Calculations with PET-OMat-S in UPET are used to find, among 11 crystals of space group P3m1, one whose bulk modulus is 53 GPa within 6 GPa. Candidates are taken one at a time. Earlier calculations provide the mean nearest-neighbour distance of every candidate, as listed in the following table.

| candidate | mean nearest-neighbour distance (Å) |
|---|---|
| AlIn2Sb2P | 2.62 |
| LaBiS3 | 2.83 |
| InBSbN | 1.91 |
| In5Ni2Ag2Bi | 2.80 |
| Si3GeSnC3 | 2.00 |
| Fe6Si3Ge2Sn | 2.42 |
| Si7Ge5 | 2.40 |
| AlGaBN3 | 1.74 |
| HfTa2CrN4 | 1.99 |
| Al6CoNi3 | 2.43 |
| ZrWN | 2.18 |

The choice is guided by earlier results for crystals of space group P3m1: within that group, those with a larger mean nearest-neighbour distance mostly show a lower bulk modulus. The search starts with InBSbN, which gives 81 GPa. Since the result exceeds the target, Si3GeSnC3 is chosen next for its larger mean nearest-neighbour distance of 2.00 Å. Its value is 130 GPa. The result for Si3GeSnC3 moved away from the target, against the rule of thumb, so mean nearest-neighbour distance is not all that counts. The search continues. Since the result exceeds the target, Al6CoNi3 is chosen next for its larger mean nearest-neighbour distance of 2.43 Å. Its value is 134 GPa. With Al6CoNi3 the result moves the wrong way, so the mean nearest-neighbour distance is only a rough guide. The search continues from here. Since the result exceeds the target, LaBiS3 is chosen next for its larger mean nearest-neighbour distance of 2.83 Å. Its value is 51 GPa. The crystal sought has therefore been found, after four runs.